## Selecting from crystals of space group R3m by density of states near the Fermi level

This section describes a search among 9 crystals of space group R3m for a density of states near the Fermi level of 0.46 states/eV per atom, within a tolerance of 0.02 states/eV per atom. Each candidate was calculated in turn with PBE as implemented in GPAW 26.7.0. We did not relax the structures again. They had already been relaxed with r2SCAN.

The table below lists the mean atomic mass of each candidate, which is already known.

| candidate | mean atomic mass (u) |
|---|---|
| InAgAu | 140 |
| InBSb2 | 92 |
| TiVCN | 31 |
| TiNbSiC | 45 |
| Ge2SnPb | 118 |
| HfVCN | 64 |
| NbVSiC | 46 |
| Si3Ge3PbC | 65 |
| AgAuSn | 141 |

In earlier results for crystals of space group R3m, the mean atomic mass and the density of states near the Fermi level mostly move in opposite directions, so that a higher mean atomic mass goes with a lower density of states near the Fermi level. We use this to pick candidates.

The search begins with TiNbSiC. Its density of states near the Fermi level is 0.62 states/eV per atom. This is above the target, so we turned to Si3Ge3PbC, whose mean atomic mass of 65 u is higher. Its result is 0.18 states/eV per atom. A linear estimate from the last two results places the target near a mean atomic mass of 52 u. The closest remaining candidate is NbVSiC, at 46 u, which gives 0.92 states/eV per atom. From the last two results, a straight line suggests a mean atomic mass of about 58 u. The nearest candidate still available is HfVCN, with 64 u, and its result is 0.46 states/eV per atom. The search is complete: this is the crystal being looked for.